# Matching a target shear modulus among crystals that contain molybdenum

This search uses PET-OMat-S in UPET to calculate the shear modulus of 12 crystals that contain molybdenum, one at a time, until one comes to 50.32 GPa within 5.00 GPa.

From previous calculations, the formation energy of every candidate is known. The table lists them.

| candidate | formation energy (eV/atom) |
|---|---|
| ZrIrMo2Si4 (Pm) | -0.406 |
| ZrHf2MoN4 (P3m1) | -1.155 |
| Ta2MoC3 (P-3m1) | -0.380 |
| W2MoSi4Ge2 (C2/m) | -0.234 |
| TiMoC (I-4m2) | -0.414 |
| TaWMo2CN3 (P3m1) | -0.487 |
| Ta2Mo3 (R-3m) | -0.165 |
| Ru5Mo3 (R32) | 0.133 |
| Ta2MoCN2 (Amm2) | -0.742 |
| AlCu2Mo3 (P4/mmm) | 0.111 |
| W2MoSi6 (C2/m) | -0.383 |
| NiPtMo2 (Pmmm) | -0.146 |

The choice is guided by a trend seen earlier for crystals that contain molybdenum: those with a higher formation energy tend to have a lower shear modulus. For the first candidate, W2MoSi4Ge2, the calculated shear modulus is 143.22 GPa. Too high, so the next pick has a higher formation energy. That is AlCu2Mo3, at 0.111 eV/atom, and it comes out at 45.78 GPa. This is the crystal we were looking for, found after two runs.